The aim here is to find which of 8 crystals of space group R-3 has a band gap of 5.9 eV within 0.2 eV, calculating the band gap with HSE06 in the unnamed plane-wave code for one candidate at a time.

The table below lists the mean nearest-neighbour distance of each candidate, as known from earlier calculations.

```
candidate,mean nearest-neighbour distance (Å)
MgGeS3,2.407
La2InFeO6,2.097
CuAg5Sn6,2.753
MgSiSe3,2.490
HfCdO3,2.084
ZrCdO3,2.085
MgGeO3,1.892
ZnSiO3,1.811
```

The choice of candidates was guided by a trend seen earlier for crystals of space group R-3: where the mean nearest-neighbour distance is larger, the band gap is mostly smaller.

The search begins with HfCdO3, which gives a band gap of 4.6 eV. The value is too low, which points to a crystal with a smaller mean nearest-neighbour distance, and MgGeO3, whose mean nearest-neighbour distance is 1.892 Å, yields 6.0 eV. That matches 5.9 eV within the tolerance, so this crystal is the one being looked for.